### Finding a target substitution energy among zinc-doped crystals

We search 12 zinc-doped crystals for a substitution energy of 2.34 eV, within 0.09 eV. Each candidate is calculated in turn with MACE-MPA-0+D3(BJ) in MACE.

Earlier calculations give the distance to the site's neighbours of each candidate. The table lists these values.

```
candidate   crystal structure                                                             defect  mean distance to neighbours (Å)
AlGaInP3                 P3m1                                         Zn-doped, cell of 36 atoms                             2.40
Ga4Te3S                    Cm                                         Zn-doped, cell of 32 atoms                             2.59
GaAlAs2                  P3m1                                         Zn-doped, cell of 36 atoms                             2.45
YGaO3                    Pnma                                         Zn-doped, cell of 40 atoms                             2.08
GaIn3O6                    R3                                         Zn-doped, cell of 40 atoms                             2.14
In5AgSe4S4              P-42m                                         Zn-doped, cell of 28 atoms                             2.43
Mg2Al2Se5               P-3m1                                         Zn-doped, cell of 36 atoms                             2.47
InP                     I-4m2  Zn-doped, +2% biaxial strain in the (001) plane, cell of 32 atoms                             2.43
GaAgTe2                 I-42d                                         Zn-doped, cell of 32 atoms                             2.68
Al2O3                    R-3c                                         Zn-doped, cell of 40 atoms                             2.06
Al2AsP                   P3m1                                         Zn-doped, cell of 36 atoms                             2.43
Al2In3As4N                R3m                                         Zn-doped, cell of 30 atoms                             2.45
```

In earlier results for zinc-doped crystals, the distance to the site's neighbours and the substitution energy mostly move in opposite directions. A larger distance to the site's neighbours thus points to a lower substitution energy. This guides the choice.

1. For Zn-doped Mg2Al2Se5, the first candidate, the substitution energy is 0.83 eV.
2. Too low. The next candidate should have a smaller distance to the site's neighbours. Zn-doped AlGaInP3, at 2.40 Å, gives 0.53 eV.
3. The calculation for Zn-doped AlGaInP3 moved away from the target. So the rule based on the distance to the site's neighbours does not always hold. The search proceeds. Since the result is too low, Zn-doped YGaO3 comes next. Its distance to the site's neighbours of 2.08 Å is smaller. The calculation gives 2.29 eV.

This is the crystal that was looked for. The search took three runs.